The task is to find, among 14 crystals of space group Imm2, one whose volume per atom equals 25.8 Å³ within 0.9 Å³. Calculations with PET-OMat-S in UPET 0.3.1 are done one candidate at a time. We already know the mean atomic mass of all candidates. It is listed below.

```
candidate,mean atomic mass (u)
SnPb2Te2Se,144.5
Sc2GeTe2S2,68.8
Si3C,24.1
HfTa2W2C5,96.8
TiNb3N4,47.8
TiTa5C3N3,85.9
SiGe3Sn2,80.6
Al4GaP4N,31.6
Zn3Cd2TeS4,67.7
Y2Sc2GaIn2N7,47.5
Zn2CdHg2Te5,128.2
AlIn2AsP2,65.6
Si4Ge5Sn,59.4
Ga2InSb2As,95.5
```

The choice is guided by a trend. For crystals of space group Imm2, those with a higher mean atomic mass mostly show a larger volume per atom.

The search starts with Ga2InSb2As, which gives 29.8 Å³. The result lies above the target. We therefore turn to a crystal with a lower mean atomic mass: SiGe3Sn2, at 80.6 u. Its value is 27.2 Å³. Drawing a straight line through the last two points, we expect the target at a mean atomic mass of roughly 72.6 u. We take Sc2GeTe2S2 (68.8 u), the nearest remaining. The result is 25.3 Å³. The search is complete after three runs. This is the crystal sought.